PBEsol calculations with VASP locate the biaxial strain in the (10-10) plane giving Co3Ni4Cu (P3m1) a density of 9.375 g/cm³ (tolerance 0.020 g/cm³). The accessible settings are restricted to -3, -2, -1 and 0 %.

Starting at -1 % gives 9.498 g/cm³. With the value too high, the next step follows from physics: stretching a crystal usually lowers its density. Hence 0 %, giving 9.384 g/cm³. This meets the target of 9.375 g/cm³ within tolerance, ending the search after two runs.